**Screening crystals that contain platinum for a wanted Sommerfeld coefficient**

The question here is which of 17 crystals that contain platinum has a Sommerfeld coefficient of 15.44 mJ/(K²·mol of atoms), within 1.00 mJ/(K²·mol of atoms). We calculate the Sommerfeld coefficient for one candidate at a time with PBEsol+DMFT in w2dynamics. All geometries were relaxed with PBEsol beforehand. DMFT describes the paramagnet at 600 K.

We start from the quasiparticle mass enhancement of the candidates, which earlier calculations have already provided.

\begin{tabular}{lrr}
\hline
candidate & structure & mass enhancement \\
\hline
CoNi2Pt12 & I4/m & 1.720 \\
Co3Pt & Cu3Au type & 2.374 \\
CoNiPt4 & P4/mmm & 2.077 \\
CoPt2 & I4/mmm & 2.475 \\
NiPt2 & I4/mmm & 1.442 \\
TaAlCoPt & P4mm & 1.303 \\
PtIrMo6 & Pm-3 & 1.123 \\
Co2NiPt & P4/mmm & 2.885 \\
TiPt & P2\_1/m & 1.192 \\
NiPt2Sn & P4/mmm & 1.481 \\
Co2PdPt & Pmmm & 4.302 \\
CoPdPtRu & Pmmm & 1.886 \\
CoCu3Pt4O8 & R-3m & 2.135 \\
Co7Pt & Fm-3m & 2.309 \\
Mn3Pt & Cu3Au type & 3.082 \\
Ba2NiPtSe6 & P-3m1 & 1.085 \\
VPt2 & Immm & 1.262 \\
\hline
\end{tabular}

The choice is guided by a trend seen in earlier results for crystals that contain platinum: the ones with a larger quasiparticle mass enhancement mostly have a larger Sommerfeld coefficient.

The first candidate is NiPt2Sn, and its Sommerfeld coefficient comes out as 1.02 mJ/(K²·mol of atoms).

To bring the value up, we choose a crystal with a larger quasiparticle mass enhancement, namely Co2NiPt (2.885). The result is 25.09 mJ/(K²·mol of atoms).

A linear estimate based on the last two results lands at a quasiparticle mass enhancement of about 2.322. The nearest remaining candidate, Co7Pt (2.309), gives 14.10 mJ/(K²·mol of atoms).

A straight line through the last two results puts the target at a quasiparticle mass enhancement of about 2.379. Of the candidates left, Co3Pt comes nearest (2.374), and it gives 15.33 mJ/(K²·mol of atoms).

This is close enough to the target of 15.44 mJ/(K²·mol of atoms), so the search ends with this crystal after four runs.